**Tuning the minimum direct gap of CsCdI2Br (Pmmm) by strain along [010] under uniaxial stress**

To find the strain along [010] under uniaxial stress at which CsCdI2Br (Pmmm) had a minimum direct gap of 1.143 eV, within 0.004 eV, a series of LDA calculations was run in CP2K. The calculations were restricted to the settings -1.2, 0, +1.2 and +2.4 %, and no other values were accessible.

The first run, at +1.2 %, gave 1.169 eV. Too high a value had been obtained, and with only one run the direction was unclear. At 0 %, the second run gave 1.198 eV. A linear estimate from the last two runs put the target at about +2.3 %, so the next run was made at the nearest available setting, +2.4 %. It gave 1.143 eV. Since this fell within the tolerance, the search stopped after three runs.